Tuning the mean nearest-neighbour distance of CdSe (zinc blende) by means of the biaxial strain in the (001) plane

The aim here is to find the biaxial strain in the (001) plane at which CdSe (zinc blende) has a mean nearest-neighbour distance of 2.661 Å, within 0.001 Å, using PET-MAD-S 1.6 calculations in UPET. Only the settings 0, +0.8, +1.6 and +2.4 % are available for runs in this workflow.

The first run, at 0 %, gives 2.656 Å. Because stretching a crystal usually moves its atoms apart and the current value is too low, the workflow selects +1.6 % as the next setting. It returns 2.665 Å. The last two runs, joined by a straight line, point to about +0.89 %. Running at the nearest available setting, +0.8 %, gives 2.660 Å. With this value inside the tolerance, the workflow finishes.